At which share of O replaced by S does the mean nearest-neighbour distance of BeO (P4_2/mnm) reach 2.0947 Å, within 0.0200 Å? I answer this with r2SCAN calculations in VASP. Runs were possible only at 0, 25, 87.5 and 100 %, so the answer is limited to these settings.

My first run is at 87.5 % and yields 1.9568 Å. This is below the target, and one run does not show which way to move. A second run at 25 % gives 1.6909 Å. The last step went the wrong way, so I try 100 % on the other side. It gives 2.0883 Å. This falls within the tolerance, so I ended the search.